We look among 8 crystals of space group Im-3m for one whose density of states near the Fermi level is 1.207 states/eV per atom, to within 0.040 states/eV per atom. Each candidate is calculated separately with PBE in CP2K 2026.2. From earlier calculations, the volume per atom of each candidate is already known:

\begin{tabular}{lr}
\hline
candidate & volume per atom (Å³) \\
\hline
Ag4Pt & 23.047 \\
Ti3AlRh4 & 14.687 \\
Ta4Al3Ru & 16.434 \\
Hg4Pt & 26.010 \\
TeS3 & 21.303 \\
Sc4Al3Ru & 18.552 \\
Li4Pt & 19.724 \\
Ti3AlNi4 & 13.296 \\
\hline
\end{tabular}

Earlier results for crystals of space group Im-3m show that those with a larger volume per atom mostly have a lower density of states near the Fermi level. That guides the choice here.

First candidate: Ag4Pt. Its density of states near the Fermi level comes out at 0.269 states/eV per atom.

The value falls short. A smaller volume per atom should help, so Ti3AlNi4, at 13.296 Å³. It gives 1.196 states/eV per atom.

That settles it. This crystal is the one looked for.